The aim is to find, among 10 crystals of space group Imm2, a crystal whose maximum zone-centre phonon frequency without LO shift is 216.83 cm⁻¹, to within 10.00 cm⁻¹. Candidates are calculated one after the other using PBEsol in the unnamed code. Here are the candidates together with their bulk modulus, as found in earlier calculations.

\begin{tabular}{lr}
\hline
candidate & bulk modulus (GPa) \\
\hline
AuSi2P3 & 103.44 \\
Al5As2P3 & 80.77 \\
Zn3Hg2Se5 & 58.80 \\
Zn3Te2Se & 54.42 \\
Al3Sb2As & 58.88 \\
In2AuSb3 & 47.04 \\
Cd4HgS5 & 61.23 \\
Ga3Sb2P & 59.93 \\
MgBe4Se4S & 74.44 \\
TaNbSb2 & 142.69 \\
\hline
\end{tabular}

Among crystals of space group Imm2, a higher bulk modulus has mostly gone with a higher maximum zone-centre phonon frequency without LO shift in earlier results. That is a useful guide for picking the next candidate. The search starts with Al3Sb2As, which gives 341.61 cm⁻¹. Too high. Moving to a lower bulk modulus, the next choice is In2AuSb3 (47.04 GPa), which yields 172.39 cm⁻¹. A linear estimate from the last two results points to a bulk modulus of about 50.15 GPa. Zn3Te2Se, at 54.42 GPa, is the nearest of those left, and its result is 213.69 cm⁻¹. That matches 216.83 cm⁻¹ within the tolerance, so this crystal is the one sought, found after three runs.